Among 8 crystals that contain lead, one with a minimum direct gap of 1.6 eV is sought. The tolerance is 0.1 eV. Candidates are calculated one after the other with revPBE in Quantum ESPRESSO. All structures had first been relaxed with PBE.

Known values of the mean atomic mass for the candidates are these.

| candidate | mean atomic mass (u) |
|---|---|
| SnPbTeS (R3m) | 121.39 |
| CdPbS2 (R3m) | 95.93 |
| Li2PbO2 (C2/c) | 50.62 |
| Cd2Pb8Te5S5 (Cm) | 134.04 |
| TaPb2BiO6 (Fm-3m) | 90.03 |
| NbInPb2O6 (Amm2) | 71.81 |
| HfSn2Pb3O9 (P4/mmm) | 78.77 |
| TaPb2BiO6 (Amm2) | 90.03 |

Earlier results cover crystals that contain lead. In them, a smaller minimum direct gap usually accompanies a higher mean atomic mass. That trend guides which candidate comes next.

The first candidate is Cd2Pb8Te5S5. Its minimum direct gap comes out at 1.0 eV. Too low. The next pick is CdPbS2, whose mean atomic mass is lower, at 95.93 u. The result is 1.6 eV. This is the crystal sought. The search is complete.